For TiAl2Ni (I4/mmm), we look for the strain along [001] under uniaxial stress that brings the volume per atom to 13.870 Å³, within 0.007 Å³. Each setting is calculated with MACE-MPA-0, using MACE 0.3.16. The available settings are 0, +1.5, +3 and +4.5 %. Runs at other values are not possible.

Run 1 is at 0 %. It gives 13.770 Å³. Current value: too low. Because stretching a crystal usually gives it more volume, the search moves toward +3 %. Result: 13.867 Å³. That is close enough to the target 13.870 Å³, and the search ends after two runs.